### Crystals of three elements: search for a set volume per atom

The aim was to find which of 12 crystals of three elements had a volume per atom of 21.6 Å³, within 0.6 Å³. The volume per atom was calculated with SevenNet-0 in SevenNet, one candidate at a time. Each candidate was listed with its mean atomic mass, which was known beforehand.

```
candidate         structure  mean atomic mass (u)
Al5Cu4Ag3              Cmm2                    59
Ni2TeSe               P-6m2                    81
YNbO4                  C2/c                    41
Ti4Co7Ge6             Im-3m                    61
ScGa3N4               Pm-3m                    39
La3NbO7                Cmmm                    57
Hg2TeSe              P4/mmm                   152
CdCu3S4                P3m1                    54
MnHgO3     cubic perovskite                    61
HfTi2N3                 R32                    53
SrPd2As2             I4/mmm                    90
BaAg2Se2             I4/mmm                   102
```

The choice of candidates followed earlier results for crystals of three elements, in which a higher mean atomic mass mostly came with a larger volume per atom.

1. First, Al5Cu4Ag3 was calculated, giving 15.3 Å³.
2. This was too low, so a crystal with a higher mean atomic mass came next: SrPd2As2, with 90 u. It gave 20.5 Å³.
3. A straight line through the last two results put the target at a mean atomic mass of about 97 u. Of the remaining candidates, BaAg2Se2 (102 u) came nearest and gave 25.4 Å³.

After three runs, the search was closed with no crystal found. The guiding rule and the earlier results placed the mean atomic mass of the wanted crystal between 90 u and 102 u. No candidate left to try lay in this interval. The nearest value obtained was 20.5 Å³, for SrPd2As2.